This section records a search for the biaxial strain in the (0001) plane that brings the mean nearest-neighbour distance of Sb2TeSeS (R3m) to 2.8565 Å, with a tolerance of 0.0010 Å. All runs use PBE+D3(BJ) in VASP 6.6.1. Calculations are available only at the following settings: -2.25, -1.5, -0.75 and 0 %.

The first setting tried is 0 %, and the value there is 2.8701 Å.

The next run uses -1.5 % and gives 2.8569 Å. This choice follows from the value so far being too high, since stretching a crystal usually moves its atoms apart. The result agrees with the target of 2.8565 Å within the tolerance, so the search stops here.